Calculations with LDA in SIESTA are used to find the pressure at which VZn3 (Cu3Au type) attains a lattice parameter a of 3.6887 Å, to within 0.0030 Å. Runs can be carried out at 0, 2, 4 and 8 GPa, and at no other setting.

At 0 GPa, the initial run gives 3.7005 Å. Physical reasoning fixes the next step. The present value is too high, and pressure usually shortens the lattice parameters, so the search continues with 2 GPa, giving 3.6869 Å. This value lies within the tolerance of the target, so the search stops here. The runs, interpolated, indicate that 3.6887 Å is met exactly at about 1.74 GPa.